Search for a target ionisation energy among sheets that contain manganese

Using PBE in Quantum ESPRESSO 7.5, I went through 8 sheets that contain manganese one at a time to find one with an ionisation energy of 7.206 eV, allowing 0.060 eV.

Earlier calculations had given the mean nearest-neighbour distance for every candidate, listed below.

```
candidate,mean nearest-neighbour distance (Å)
MnBi2Te2Se2,2.889
MnSb2Te2Se2,2.843
La2MnTe2Se2,2.935
MnFeP2S6,2.145
Mn2CrO6,1.917
MnI2,2.914
MnCl2,2.550
MnBiSbTe4,2.979
```

Earlier results for sheets that contain manganese showed that those with a larger mean nearest-neighbour distance mostly had a lower ionisation energy, so I used that to guide the choice.

1. The first candidate was MnI2, and its ionisation energy came out as 5.503 eV.
2. That was too low, so I took a crystal with a smaller mean nearest-neighbour distance next: MnFeP2S6, with a mean nearest-neighbour distance of 2.145 Å. It gave 5.243 eV.
3. The step to MnFeP2S6 led away from the target, against expectation, so the mean nearest-neighbour distance did not tell the whole story. The search continued. Since the value was too low, I went for Mn2CrO6, with a smaller mean nearest-neighbour distance of 1.917 Å. It came out at 7.200 eV.

That was within the tolerance of the target, so this crystal was the one I was looking for.